Finding a crystal with a given band gap among crystals that contain gallium

The question was which of 12 crystals that contain gallium had a band gap of 2.53 eV, within 0.10 eV. We calculated the band gap one candidate at a time, with PW91 in FLEUR. The structures we used had already been relaxed with PBEsol, a different method from the one used here. The mean atomic mass of every candidate was already known and was listed as follows.

\begin{tabular}{lr}
\hline
candidate & mean atomic mass (u) \\
\hline
MnGaCo2 (Heusler) & 60.63 \\
GaInN2 (R-3m) & 53.14 \\
Al2GaN3 (I-4m2) & 27.62 \\
Cr3GaO (Pm-3m) & 48.34 \\
GaSb (zinc blende) & 95.74 \\
Sr2GaSbO6 (Fm-3m) & 46.27 \\
Mn3GaCo3Ge (P4mm) & 60.50 \\
Mn3GaC (Pm-3m) & 49.31 \\
GaInAg2O4 (P2/m) & 58.03 \\
AlGaTlSb3 (P3m1) & 111.06 \\
GaIn3P4 (P-43m) & 67.26 \\
Al2GaAs3 (P3m1) & 58.08 \\
\hline
\end{tabular}

For crystals that contain gallium, earlier results suggested that when the mean atomic mass was higher, the band gap was mostly smaller. That steered the choice.

We picked Al2GaAs3 to start with, and it came out at 1.09 eV. The value was too low. Next came Al2GaN3, a crystal with a lower mean atomic mass (27.62 u), and it gave 3.23 eV. The linear estimate from the last two results gave a mean atomic mass of about 37.58 u for the target. Nearest among the rest was Sr2GaSbO6, at 46.27 u, with a result of 1.13 eV. The search came up empty. What we had computed, together with the rule behind the search, put the wanted mean atomic mass between 27.62 u and 46.27 u. When we went through the candidates not yet tried, none of them had a mean atomic mass in that interval. Our closest result was 3.23 eV, for Al2GaN3.